## Finding the biaxial strain in the (001) plane that gives CsAgF3 (I4/mcm) the wanted mean nearest-neighbour distance

Here's a search for the biaxial strain in the (001) plane at which CsAgF3 (I4/mcm) has a mean nearest-neighbour distance of 2.3083 Å (tolerance 0.0007 Å). All runs are WC, done in GPAW 26.7.0. Keep in mind that runs are only possible at 0, +0.8, +1.6 and +2.4 %, so the answer has to be one of those settings.

Starting at +1.6 %, the result is 2.3041 Å.

That falls short of the target. To find the direction, the second run is at +0.8 %, giving 2.3087 Å.

That's within the tolerance, so the search is done.

Interpolated between the runs, the setting for exactly 2.3083 Å is about +0.870 %.